Picking a candidate from crystals of space group R-3m that contain chlorine by band gap

The question is which of 12 crystals of space group R-3m that contain chlorine has a band gap of 2.7 eV, within 0.2 eV. We calculate the band gap one candidate at a time with PBE in GPAW. The crystal structures had been relaxed beforehand with PBEsol.

The mean atomic mass of each candidate is already known and is listed below.

```
candidate    mean atomic mass (u)
Rb4MoPbCl12                    59
InCuCl4                        53
LiAgCl2                        46
Cs2LiScCl6                     53
Ba2CuClO2                      68
In2SbCl                        97
In2PCl                         74
Ga2PCl                         51
NaLiCl2                        25
Ag2BrCl                        83
AgAuCl2                        94
CuAgCl2                        61
```

The choice is guided by earlier results for crystals of space group R-3m that contain chlorine, where a higher mean atomic mass usually came with a smaller band gap.

For the first candidate, Ga2PCl, the band gap is 0.0 eV. We fell short, so the next pick has a lower mean atomic mass. That is NaLiCl2, with 25 u, giving 5.7 eV. Linear estimate from the last two results: a mean atomic mass of about 39 u. Among the candidates left, LiAgCl2 is closest (46 u) and gives 2.6 eV. The search is done, since this crystal is the match. Total: three runs.